At which biaxial strain in the (11-20) plane does the volume per atom of SiGe5 (P3m1) come to 23.85 Å³, within 0.04 Å³? This question is answered here with PBE calculations in GPAW 26.7.0. Only the settings 0, +0.75, +1.5 and +2.25 % were available for the runs.

The search begins at 0 %, where the result is 23.30 Å³. Physics gives a clear hint here: stretching a crystal usually gives it more volume. With the value too low, the next setting to try was +0.75 %, and it produced 23.58 Å³.

The last two runs give a straight line that meets the target at roughly +1.47 %, and the run at the closest available setting, +1.5 %, gives 23.86 Å³. That is within the tolerance, so this run concluded the search.